Using PBEsol in GPAW, we determine at which pressure the density of RuAs2 (Pnnm) comes to 8.93 g/cm³, within 0.06 g/cm³. For this question, results exist at 0, 4, 8 and 16 GPa only.

At 8 GPa, the starting point, the result is 8.75 g/cm³. Because pressure raises the density, a result that is too low tells us which side to search on. The next run uses 16 GPa and gives 9.07 g/cm³. The search ends without a match. Settings 8 GPa and 16 GPa sit next to each other and their results enclose 8.93 g/cm³, yet both fall outside the tolerance. The best available choice is 16 GPa, giving 9.07 g/cm³, and a straight line between the two results would reach the target near 12.5 GPa.